**Finding the share of S replaced by Se that gives Sc4S3O3 (R32) a set formation energy**

Task: find the share of S replaced by Se at which Sc4S3O3 (R32) has a formation energy of −2.32 eV/atom ± 0.01 eV/atom, using PBE in VASP. You can run the calculation at 0, 33.3, 66.7 and 100 %, but at no other setting.

The first run, at 33.3 %, gives −2.44 eV/atom. That is too low, and one run does not show which way to go, so a second run follows at 0 %: −2.51 eV/atom.

The linear estimate from the last two runs is about 90 %, so the next run is at 100 %, the closest available setting: −2.31 eV/atom. That meets the target −2.32 eV/atom within the tolerance. Search complete after three runs.